# Finding the biaxial strain in the (100) plane that gives Zr3HfO8 (Pmm2) the wanted density

For Zr3HfO8 (Pmm2) we search for the biaxial strain in the (100) plane that gives a density of 7.050 g/cm³ within 0.010 g/cm³. Each run is a PBE calculation in the unnamed plane-wave code. Runs are possible only at -1.6, -0.8, 0, +0.8 and +1.6 %.

We start at 0 % and get 6.976 g/cm³.

Our last value was too low, and since stretching a crystal usually lowers its density, we know where to look next. The run at -0.8 % gives 7.044 g/cm³. That is close enough to 7.050 g/cm³ to count, so the search ends after two runs.